Which of 10 crystals that contain boron has a minimum direct gap of 0.28 eV, within 0.06 eV? We calculated the minimum direct gap one candidate at a time with r2SCAN in VASP.

Earlier calculations provide the mean nearest-neighbour distance for the candidates, as summarised in the table.

```
candidate    structure  mean nearest-neighbour distance (Å)
B2SeC            I-42d                               1.7755
GaB2As3           Imm2                               2.1372
In4B2Sb3As3         C2                               2.3542
BaSnB2O6           R-3                               1.5814
GaBPN           Pmn2_1                               1.7720
B2SbAs            P3m1                               2.1272
YAlBN3            P3m1                               1.7867
AlB2Sb3           Imm2                               2.3488
B8SbAsP6          Amm2                               1.9797
B3AsP2              Cm                               1.9732
```

In earlier results for crystals that contain boron, the minimum direct gap was mostly smaller where the mean nearest-neighbour distance was larger. The search uses this as a guide. The search began with B8SbAsP6, with a result of 1.35 eV. Too high, so a larger mean nearest-neighbour distance was needed next. GaB2As3, with a mean nearest-neighbour distance of 2.1372 Å, yields 1.13 eV. This is too high, so we turned to a crystal with a larger mean nearest-neighbour distance: AlB2Sb3, whose mean nearest-neighbour distance is 2.3488 Å, gives 0.75 eV. Since the result is too high, we chose In4B2Sb3As3, whose mean nearest-neighbour distance is larger at 2.3542 Å, and obtained 0.28 eV. This is within the tolerance, so the crystal sought has been found after four runs.